Among 11 crystals of space group C2/m, we look for a volume per atom of 12.35 Å³, allowing 0.60 Å³. Candidates are calculated one after another with MACE-MPA-0 in MACE.

For all candidates, the mean atomic mass is known in advance:

| candidate | mean atomic mass (u) |
|---|---|
| Y3AlN4 | 43.72 |
| Ge6TeSe5 | 79.85 |
| Ge2Sn | 87.99 |
| YCO | 38.97 |
| LaTaO4 | 63.98 |
| YSc3In2P2N4 | 47.62 |
| TiO | 31.93 |
| KTi2BiO6 | 43.98 |
| Cs2CuAgO2 | 78.21 |
| Si2Ge | 42.93 |
| ZrTi3N4 | 36.36 |

Since earlier results for crystals of space group C2/m mostly pair a higher mean atomic mass with a larger volume per atom, we choose candidates accordingly.

Our first calculation, for Ge2Sn, yields 27.02 Å³. The result is above the target. Next is Si2Ge, with a lower mean atomic mass of 42.93 u, giving 21.29 Å³. The value is above the target. The next candidate should have a lower mean atomic mass. ZrTi3N4 has 36.36 u, and it gives 10.29 Å³. Fitting a straight line to the last two results gives a mean atomic mass near 37.59 u. Running YCO, at 38.97 u, yields 14.63 Å³. No crystal matching the target of 12.35 Å³ was found. Following the search rule, the results point to a mean atomic mass between 36.36 u and 38.97 u, yet no untried candidate lies in that interval. The closest result was for ZrTi3N4, at 10.29 Å³.